Using PBEsol in VASP, we vary the pressure for ZrNbRu2Si2 (Pm) until its change in volume per atom comes to -2.491 %, within 0.100 %. Keep in mind that runs can be done only at 2, 4, 6 and 8 GPa.

The first run, at 8 GPa, gives -3.246 %.

An extreme setting was used first, and the result was too low. The remaining candidates all lie on one side of it. Next is 6 GPa, with a result of -2.485 %.

That is close enough to the target of -2.491 %, and the search stops.